The goal is to find which of 11 crystals of four elements has a band gap of 4.1 eV, within 0.1 eV. The band gap is calculated with PBE0+D3(BJ) in the unnamed code, one candidate at a time. The atomic positions and cells were relaxed with r2SCAN beforehand.

The mean atomic mass does not need to be calculated. The table lists it for every candidate.

| candidate | mean atomic mass (u) |
|---|---|
| AlGa2InP4 (R3m) | 51 |
| YAlGa6N8 (C2/m) | 40 |
| La2YSc3O9 (P4/mmm) | 43 |
| Ga4In4As3P5 (Amm2) | 70 |
| KNaH2Se2 (Pm) | 37 |
| KNaH2S2 (Pm) | 21 |
| AlGa2InSb4 (R3m) | 96 |
| YGa6InN8 (C2/m) | 46 |
| La2YAl3O9 (P4/mmm) | 39 |
| YScGa6N8 (C2/m) | 42 |
| AlGa2InAs4 (R3m) | 73 |

Earlier results for crystals of four elements show a trend. Those with a higher mean atomic mass mostly have a smaller band gap. We use this to guide the choice.

For the first run, I chose AlGa2InSb4. Its calculated band gap is 0.9 eV.

Since the value is too low, the search moves to a lower mean atomic mass. The next candidate is AlGa2InP4, with 51 u. It gives 2.5 eV.

The last result is below the target. So I looked for a lower mean atomic mass. KNaH2Se2 has a mean atomic mass of 37 u and gives 4.1 eV.

KNaH2Se2 meets the target with 4.1 eV. This took three runs.